The question is at which volume per atom the pressure of Fe (fcc) reaches −24.5 GPa, within 0.8 GPa. I answered it with PBE calculations in the unnamed code. You can't pick an arbitrary value here. Runs are possible only at 9.453, 10.257, 10.686, 10.802, 11.004, 11.251, 11.509 and 11.615 Å³.

A first calculation at 10.257 Å³ comes out at 0.0 GPa.

The value so far is too high. Since a smaller volume means a higher pressure, the next setting to try is 11.251 Å³, and that gives −21.6 GPa.

The linear estimate through the last two runs is about 11.38 Å³. Running the nearest setting, 11.509 Å³, gives −24.6 GPa.

The result is within the tolerance around the target, which ends the search after three runs.